Problem: at which pressure does the density of InGaZnO4 (R3m) reach 6.43 g/cm³, within 0.02 g/cm³? We answer this with calculations using PBEsol in the unnamed plane-wave code. The calculations are limited to the settings 0, 0.9, 2.1, 3, 4.5, 9, 15, 22.5 and 30 GPa.

Step 1: run at 30 GPa. The value is 7.27 g/cm³. The value so far is too high. We know that pressure raises the density. This tells us which side to search. The next setting is 15 GPa, and it gives 6.87 g/cm³. The linear estimate is −1.50 GPa. Of the available settings, 0 GPa is nearest. It yields 6.38 g/cm³. A straight line through the last two runs reaches the target at about 1.53 GPa. The nearest available setting is 2.1 GPa. It gives 6.46 g/cm³. We draw a straight line through the last two results. It meets the target near 1.31 GPa. We run at 0.9 GPa, the closest setting, and get 6.42 g/cm³. That is close enough to 6.43 g/cm³. No further run is needed.